# Finding the thickness of a film with (100) faces that gives HfSi2 (Cmcm) a chosen density of states near the Fermi level

The question was at which thickness of a film with (100) faces the density of states near the Fermi level of HfSi2 (Cmcm) reached 0.500 states/eV per atom, within 0.010 states/eV per atom. We answered it with PBEsol calculations in VASP. We could run the calculations at 3.7, 5.5, 7.3 and 9.1 Å and at no other settings.

The first run was at 7.3 Å. It gave 0.653 states/eV per atom. This was too high. With one run only, the direction was unknown. A run at 5.5 Å gave 0.705 states/eV per atom. That moved away from the target. So the next run was at 9.1 Å, on the other side. It gave 0.504 states/eV per atom. This was within the tolerance. The search stopped.